The question was at which biaxial strain in the (100) plane the band gap of Bi2TeO6 (Cmce) would be 2.04 eV, with a tolerance of 0.01 eV. It was answered by runs with r2SCAN in VASP. Only the settings -3, -2, -1 and 0 % were open to calculation.

The search began at 0 %, where the calculation gave 2.00 eV. The value from the first run was too low, and that run had already used a setting at the limit of the range. This left settings on one side only. The run with -2 % gave 2.08 eV. The straight line through the two most recent results crossed the target near -1.0 %. At -1 %, the nearest available setting, the result was 2.04 eV. This was within the tolerance, and the search ended.